Which biaxial strain in the (001) plane gives Ta2NbAsO10 (Amm2) the wanted minimum direct gap

The minimum direct gap of Ta2NbAsO10 (Amm2) should come to 2.928 eV, within 0.040 eV. The question is which biaxial strain in the (001) plane achieves this, and PBE calculations in the unnamed code settle it. Runs were possible at a fixed set of values, namely -1.5, 0, +1.5 and +3 %.

A first run at -1.5 % returns 3.388 eV. Starting at one end of the range gave a value above the target. The search can now only go in one direction. It continues with 0 %. The result there is 3.198 eV.

The last two runs define a straight line. It hits the target at roughly +2.1 %. At +1.5 %, the nearest setting, the value is 2.953 eV. It lies within the tolerance of the target. No further run is needed.

For reference, the following table collects each run from the text in its original order.

<table>
<tr><th>strain (%)</th><th>minimum direct gap (eV)</th></tr>
<tr><td>-1.5</td><td>3.388</td></tr>
<tr><td>0</td><td>3.198</td></tr>
<tr><td>1.5</td><td>2.953</td></tr>
</table>